This entry records a search for the pressure that brings the mean nearest-neighbour distance of GaInN2 (P3m1) to 1.9738 Å, with a tolerance of 0.0010 Å. Each run uses PET-MAD-S 1.6 in UPET 0.3.1. Runs can be carried out at 0, 2, 4, 6 and 8 GPa, and nowhere in between.

The search begins at 8 GPa, which gives 1.9669 Å. At this stage the result is too low. It is known that pressure usually brings the atoms closer together, so the search moved to 6 GPa, which gave 1.9734 Å. As this is within the tolerance around the target, the search ends.